Worked exercise: using r2SCAN in VASP, determine the share of La replaced by Y for which the mean nearest-neighbour distance of LaTeO (Cmce) equals 2.475 Å to within 0.005 Å. It should be borne in mind that the computations are limited to 0, 25, 50, 75 and 100 %.

The first run, at 50 %, gives 2.492 Å. Too high so far. To learn which way the value moves, we add a run at 100 %, which yields 2.459 Å. From a linear estimate, about 76 % should hit the target. The closest available setting is 75 %, and its result is 2.473 Å. This is within the tolerance, so the search stops here.